### Screening films that contain calcium by ionisation energy

Among 8 films that contain calcium, we looked for one with an ionisation energy of 5.55 eV, allowing 0.10 eV, and evaluated the candidates one by one with LDA in GPAW. All structures were relaxed with PBEsol before these calculations.

Earlier calculations give the band gap of each candidate, listed below.

| candidate | crystal structure | film | band gap (eV) |
|---|---|---|---|
| CaCl2(001) | – | 10 Å, Ca at the surface | 4.857 |
| BaCaTe2(110) | – | 10 Å, Ca at the surface | 1.470 |
| Ca2HN(10-10) | P-3m1 | 9.0 Å | 1.250 |
| CaMgO4(001) | P2_1/c | 7.7 Å | 2.948 |
| CaLiAlF6(11-20) | P312 | 10.0 Å | 6.170 |
| Ca2ZrGeB2P2(100) | – | 8 Å, Zr at the surface | 0.284 |
| CaLiGaAs2(11-20) | P3m1 | 6.2 Å | 0.659 |
| Ba2Ca3Cl10(001) | – | 10 Å, Ba at the surface | 4.075 |

In earlier results for films that contain calcium, the ionisation energy was mostly higher where the band gap was larger. The search uses this as a guide.

Starting with CaCl2(001), we obtain 6.96 eV. The value is above the target, and the next candidate therefore has a smaller band gap. For CaMgO4(001), with 2.948 eV, the result is 4.89 eV. A linear estimate from the last two results points to a band gap of about 3.557 eV. Among those left, Ba2Ca3Cl10(001) (4.075 eV) is closest, with a result of 5.56 eV. With this the target of 5.55 eV is met within the tolerance, and this crystal is the answer.